Among 10 crystals that contain germanium, I searched for the one whose Debye temperature is 1000.09 K, with a tolerance of 20.00 K. I calculated the Debye temperature for each candidate in turn using PET-OMAD-S+D3(BJ) in UPET.

Earlier calculations give the volume per atom for every candidate. I list them below.

```
candidate   structure  volume per atom (Å³)
Ge3C5              Cm                10.119
Ru4Si3Ge           R3                12.755
ZnGeSb2         I-42d                27.063
Ti2Pt2SiGe      P-4m2                16.439
Si4GeC5           R3m                10.465
In4GeBi2Te      I-42m                33.708
Si2GeS6            C2                20.375
SiGe3Se4S4         P1                22.606
Ge3Sn3N8          P-6                13.686
In4GeP2Te       I-42m                27.661
```

Among crystals that contain germanium, a larger volume per atom mostly goes with a lower Debye temperature, according to earlier results. This helped me decide which candidate to try.

For SiGe3Se4S4, the first candidate, I got a Debye temperature of 239.16 K. To bring the result up, I went to Si4GeC5, which has a smaller volume per atom (10.465 Å³). Its result was 991.18 K. This crystal is the one I was looking for, so the search ended there.